### Screening crystals of three elements for a target minimum direct gap

Out of 11 crystals of three elements, I want one whose minimum direct gap comes to 1.31 eV within 0.09 eV. The calculations use LAK in VASP, and I do them for one candidate at a time. Structural relaxation was done separately, with r2SCAN+rVV10, before the calculations reported here.

I start from the mean atomic mass, which is available for all candidates:

| candidate | mean atomic mass (u) |
|---|---|
| CdPbS2 (Cm) | 95.9 |
| W2TeSe3 (P3m1) | 122.0 |
| Mo2TeSe3 (P3m1) | 92.7 |
| GeSb2Se4 (R3m) | 90.3 |
| AlBN2 (P-6m2) | 16.5 |
| ZnPbO2 (P4mm) | 76.1 |
| GeSb2S4 (R3m) | 63.5 |
| GeSb2Te4 (R3m) | 118.1 |
| PtSeS (P6_3mc) | 102.0 |
| AlBN2 (P3m1) | 16.5 |
| Zn3GeO4 (R3m) | 41.6 |

Earlier results for crystals of three elements show that those with a higher mean atomic mass mostly have a smaller minimum direct gap. This relation guides the choice among the candidates.

Starting with GeSb2Se4, I obtain a minimum direct gap of 0.31 eV. Since the result is below the target, I picked a crystal with a lower mean atomic mass: Zn3GeO4, at 41.6 u. It gives 1.25 eV. This crystal meets the criterion, so I stopped after two runs.